# Shortest interatomic distance of TiAl (P4/mmm) and the pressure required for a given value

This entry determines, by calculations with PBE in the unnamed code, the pressure that brings the shortest interatomic distance of TiAl (P4/mmm) to 2.806 Å within 0.006 Å. Calculations are available at the following settings only: -2, -1, 0, 1.8, 4.2, 9, 18, 30, 45 and 60 GPa.

The first calculation, at 4.2 GPa, yields 2.792 Å.

The search has so far produced a value that is too low. Because pressure usually brings the atoms closer together, it proceeds to −2 GPa, where the result is 2.841 Å.

From the last two runs, a linear estimate puts the target at about 2.4 GPa. At 1.8 GPa, the nearest setting to this, the result is 2.810 Å.

The result meets the target within the tolerance, and the search stops here, after three runs.